We search 10 crystals that contain scandium for a band gap of 3.0 eV, within 0.1 eV, running PBEsol in GPAW for one candidate at a time.

The candidates and their mean nearest-neighbour distance, as found in earlier calculations, are these:

```json
[
  {"candidate": "Sc2Ni2SnTe", "structure": "R3m", "mean nearest-neighbour distance (Å)": 2.580},
  {"candidate": "Sc2ZnSi", "structure": "P4/mmm", "mean nearest-neighbour distance (Å)": 2.831},
  {"candidate": "ScTaC2", "structure": "Pmmn", "mean nearest-neighbour distance (Å)": 2.209},
  {"candidate": "ScGa3O6", "structure": "R3", "mean nearest-neighbour distance (Å)": 1.973},
  {"candidate": "ScAlAs2", "structure": "P-4m2", "mean nearest-neighbour distance (Å)": 2.514},
  {"candidate": "Y3ScS4", "structure": "Pm-3m", "mean nearest-neighbour distance (Å)": 2.696},
  {"candidate": "ScCu", "structure": "Cmcm", "mean nearest-neighbour distance (Å)": 2.651},
  {"candidate": "ScSb", "structure": "P6_3/mmc", "mean nearest-neighbour distance (Å)": 2.856},
  {"candidate": "ScTaO4", "structure": "C2/c", "mean nearest-neighbour distance (Å)": 1.944},
  {"candidate": "ScGe2BiTe4Se", "structure": "Cm", "mean nearest-neighbour distance (Å)": 2.789}
]
```

For crystals that contain scandium, earlier results show that the band gap is mostly smaller where the mean nearest-neighbour distance is larger. We let this guide the search. Candidate one: ScTaO4. Result: 3.7 eV. That result is too high, so a crystal with a larger mean nearest-neighbour distance comes next: ScTaC2, whose mean nearest-neighbour distance is 2.209 Å. It gives 0.0 eV. Following a straight line through the last two points, we look for a mean nearest-neighbour distance near 1.994 Å. That leads to ScGa3O6 (1.973 Å), with a result of 3.2 eV. The search comes up empty this time. Every result so far, together with the rule we followed, points to a mean nearest-neighbour distance between 1.973 Å and 2.209 Å for the wanted crystal. Yet no untried candidate has a value in that window. ScGa3O6 came closest, with 3.2 eV.